Screening crystals of three elements for a target minimum direct gap

The aim is to find which of 15 crystals of three elements has a minimum direct gap of 2.42 eV, to within 0.10 eV. The minimum direct gap is calculated for one candidate at a time with PBEsol in Quantum ESPRESSO 7.5.

Each candidate's mean nearest-neighbour distance is already known from earlier work and is given in the table below.

```
candidate          mean nearest-neighbour distance (Å)
ScNbO4 (P2/c)                                    1.940
MgSO4 (I-4)                                      1.557
Sr4PtO6 (R-3c)                                   2.235
ScAlN2 (I4_1/amd)                                2.038
ZnSnO3 (I4/mcm)                                  2.061
Hf3TiO8 (Immm)                                   2.010
Mg5ZnSe6 (Cmmm)                                  2.690
CsPbCl3 (I4/mcm)                                 2.970
Li4AsCl (R-3m)                                   2.497
Hg3Pb2S5 (I-4m2)                                 2.633
Hf3GeO8 (C2/m)                                   1.973
NaMnAs (P4/nmm)                                  2.671
Ga5As3N2 (C2)                                    2.117
Cd3Se2S (P3m1)                                   2.580
TlBiCl4 (Cmmm)                                   2.763
```

Earlier results for crystals of three elements show that those with a larger mean nearest-neighbour distance mostly have a smaller minimum direct gap, which guides the choice of candidate. The first candidate is Sr4PtO6, with a minimum direct gap of 2.24 eV. Too low, so Ga5As3N2 is chosen next for its smaller mean nearest-neighbour distance of 2.117 Å. Its result is 0.29 eV. The result for Ga5As3N2 moved away from the target, against the rule of thumb, so the mean nearest-neighbour distance is not all that counts. As the result is too low, the search moves to a smaller mean nearest-neighbour distance, choosing MgSO4 (1.557 Å). This gives 5.69 eV. Drawing a straight line through the two latest results gives a mean nearest-neighbour distance of about 1.896 Å. ScNbO4, with 1.940 Å, is the nearest of those remaining and gives 3.59 eV. The last two results, joined by a straight line, reach the target at a mean nearest-neighbour distance of approximately 2.153 Å. The next candidate is therefore ZnSnO3 (2.061 Å), giving 0.61 eV. On a linear estimate, the target corresponds to a mean nearest-neighbour distance near 1.988 Å. Among the remaining crystals Hf3GeO8 is closest, at 1.973 Å, and its result is 2.42 eV. That matches the target of 2.42 eV, and the search stops after six runs.